The search ran over 15 crystals that contain lead, looking for a band gap of 5.126 eV within 0.100 eV. Candidates were calculated one after another with PBE0@PBE in GPAW. The structures we used had already been relaxed with r2SCAN, a different method from the one used here.

This was the mean atomic mass we already knew for each candidate:

```
candidate	structure	mean atomic mass (u)
Pb3Te2Se	P-3m1	159
ZnWPb2O6	Fm-3m	76
Cs2SnPbBr4Cl2	I4/mmm	98
BaWMoPbO8	I-4	63
SrZr2PbO6	P4/mmm	57
Pb2TeS	Cm	144
PbS	rock salt	120
Nb2Pb4O9	P-3m1	77
ZrHfPb2O6	Fm-3m	78
PbSbS2Br	C2/m	95
Cs2SnPbBrCl5	I4mm	85
CdPbSe2	P-4m2	119
WPbO4	I4_1/a	76
Pb6Te3Se2S	Cm	151
Sr2HfPbO6	Fm-3m	66
```

Earlier work on crystals that contain lead had shown that a higher mean atomic mass mostly meant a smaller band gap, so we chose accordingly.

We picked PbS to start with, and it came out at 1.541 eV.

That was too low, so the next crystal had a lower mean atomic mass. It was SrZr2PbO6, with 57 u, and it gave 5.274 eV.

Joining the last two results with a straight line, we put the target at a mean atomic mass of roughly 59 u. We took BaWMoPbO8, the closest one left at 63 u, and got 5.655 eV.

For BaWMoPbO8 the value went the wrong way, which showed that mean atomic mass did not tell the whole story. The search continued. With the result above the target, we chose ZnWPb2O6, which had a higher mean atomic mass at 76 u, and got 5.038 eV.

That matched the target of 5.126 eV, and the search ended after four runs.